A crystal with the chosen surface energy among films with (11-20) faces

This entry searches 14 films with (11-20) faces for one with a surface energy of 2.73 J/m², allowing 0.10 J/m². I calculate candidates in turn with PET-OMat-S, using UPET.

Earlier calculations already give the mean nearest-neighbour distance for every candidate. These values are collected in the following table.

| candidate | crystal structure | film | mean nearest-neighbour distance (Å) |
|---|---|---|---|
| ZrWC2(11-20) | P-6m2 | 4.6 Å | 2.05 |
| Nb2C(11-20) | CdI2 type | 6.2 Å | 2.12 |
| FeMo2(11-20) | CdI2 type | 8.7 Å | 2.59 |
| NbVC2(11-20) | P-6m2 | 5.9 Å | 2.00 |
| HgCdSe2(11-20) | P3m1 | 6.6 Å | 2.63 |
| CoAg(11-20) | R-3m | 6.8 Å | 2.51 |
| AlAg(11-20) | WC type | 6.0 Å | 2.68 |
| Zr2CN(11-20) | R-3m | 6.6 Å | 2.14 |
| SrAlCdSi2(11-20) | P3m1 | 6.5 Å | 2.61 |
| Zn2HgTe3(11-20) | P3m1 | 6.6 Å | 2.67 |
| AgInTe2(11-20) | R3m | 9.3 Å | 2.77 |
| InCuSe2(11-20) | R3m | 4.1 Å | 2.46 |
| AlCu(11-20) | WC type | 9.7 Å | 2.52 |
| AuPd(11-20) | WC type | 4.2 Å | 2.72 |

The choice is guided by earlier results for films with (11-20) faces. In these, crystals with a larger mean nearest-neighbour distance mostly have a lower surface energy.

1. The first candidate is AlAg(11-20), and its surface energy comes out as 0.78 J/m².
2. Below target. The next choice is Zr2CN(11-20), with a smaller mean nearest-neighbour distance of 2.14 Å, giving 2.67 J/m².

That matches the target of 2.73 J/m², and the search stops after two runs.